We seek, among 10 crystals that contain thallium, one whose maximum zone-centre phonon frequency without LO shift is 449.4 cm⁻¹ within 20.0 cm⁻¹, calculating the maximum zone-centre phonon frequency without LO shift of one candidate at a time with MACE-MPA-0 in MACE 0.3.16. The table lists the mean nearest-neighbour distance of each candidate as obtained in earlier calculations.

```
candidate            mean nearest-neighbour distance (Å)
DyTlTeSe (R3m)                                     3.083
TlSn2SbO6 (Amm2)                                   2.131
YTlPdO4 (I4mm)                                     2.171
MgTl2N2 (R-3m)                                     2.337
Tl3ICl2 (P-6m2)                                    3.342
Sr2TlAgO4 (P4/mmm)                                 2.260
Ti12TlCd2Sn (P-6m2)                                2.903
TlCuPb2O5 (P4/mmm)                                 2.193
TlPb2 (P6/mmm)                                     3.336
TlCdSbS (R3m)                                      2.726
```

In earlier results for crystals that contain thallium, the maximum zone-centre phonon frequency without LO shift is mostly lower where the mean nearest-neighbour distance is larger. This is used to select among the candidates.

For YTlPdO4, the first candidate, the maximum zone-centre phonon frequency without LO shift is 602.6 cm⁻¹.

The result exceeds the target. Next: MgTl2N2, whose mean nearest-neighbour distance is larger (2.337 Å). Result: 448.4 cm⁻¹.

The result matches the target 449.4 cm⁻¹, so this is the crystal looked for. The search stops after two runs.